For NbCu3S4 (P-43m), the question is which biaxial strain in the (001) plane gives a volume per atom of 19.767 Å³, within 0.080 Å³. Calculations with PBEsol, run in VASP 6.6.1, are used to answer it. The data set covers the settings -1.2, 0, +1.2 and +2.4 % and no others.

At 0 %, the starting point, the result is 19.956 Å³.

The value so far is too high. Since stretching a crystal usually gives it more volume, the next setting to try is -1.2 %, which gives 19.542 Å³.

For this case no setting is good enough. The target of 19.767 Å³ lies between the results for -1.2 % and 0 %, neighbours in the list of settings, and both miss it by more than the tolerance. 0 % comes closest, at 19.956 Å³, and a straight line through the two results meets the target at about -0.5 %.